We look for the pressure that brings the minimum direct gap of InAlN2 (P3m1) to 2.05 eV, within 0.01 eV, calculating each setting with TASK in GPAW. All structures used here come from a prior relaxation with PBEsol. We can only run the calculations at 0, 5, 10, 15 and 20 GPa.

At 0 GPa, the first result is 1.92 eV. The value from the first run, made at the extreme setting, is too low. With only one direction left, we take 10 GPa next. The result is 2.05 eV. The value lies within the tolerance of the target, so no further runs are needed.